# Biaxial strain in the (110) plane as a control on the density of Zr3HfO8 (P-4m2)

For Zr3HfO8 (P-4m2), we search for the biaxial strain in the (110) plane that yields a density of 7.000 g/cm³ within 0.010 g/cm³, running SevenNet-0 calculations in SevenNet. We restrict the runs to -0.8, 0, +0.8 and +1.6 %, and no intermediate settings are computed.

At 0 %, the first calculation yields 6.907 g/cm³. The value so far is too low. Since stretching a crystal usually lowers its density, the search moves to −0.8 %, which gives 6.994 g/cm³. This meets the target of 7.000 g/cm³ within the tolerance, so no further runs are needed.